# Adjusting the biaxial strain in the (001) plane to bring Ti3PdSi4 (Pm) to a target mean nearest-neighbour distance

Ti3PdSi4 (Pm): which biaxial strain in the (001) plane gives a mean nearest-neighbour distance of 2.4835 Å, to within 0.0030 Å? Calculations with PBEsol in CP2K should answer this. Only -2, -1, 0, +1 and +2 % can be run, and nothing else is available.

At -2 % the result is 2.4369 Å. The result is too low, and stretching a crystal usually moves its atoms apart. Moved to -1 % accordingly, which gives 2.4515 Å. The last two runs, joined by a straight line, meet the target at roughly +1.2 %. Using +1 %, the nearest available, gives 2.4844 Å. This is close enough to 2.4835 Å, so the search ends here, after three runs.